For Al2Cu (I4/mcm) we set out to find the pressure at which its linear thermal expansion coefficient at 300 K reaches 16.83 ×10⁻⁶/K, within 0.30 ×10⁻⁶/K, by calculation with PET-OMAD-S in UPET. Our runs are restricted to 0, 1.5, 3 and 6 GPa, which means any answer must come from among these points.

A first run at 0 GPa yielded 18.21 ×10⁻⁶/K.
After the first run, made at an extreme of the range, came out too high, the direction of the search was fixed, and the following run at 3 GPa produced 15.30 ×10⁻⁶/K.
A straight line through the last two runs reaches the target at about 1.4 GPa. The nearest available setting is 1.5 GPa, and the run there gave 16.66 ×10⁻⁶/K.
That is close enough to the target of 16.83 ×10⁻⁶/K, and no further runs were needed.

The table below lists all runs described so far, in the order in which they were made.

| pressure (GPa) | linear thermal expansion at 300 K (×10⁻⁶/K) |
|---|---|
| 0 | 18.21 |
| 3 | 15.30 |
| 1.5 | 16.66 |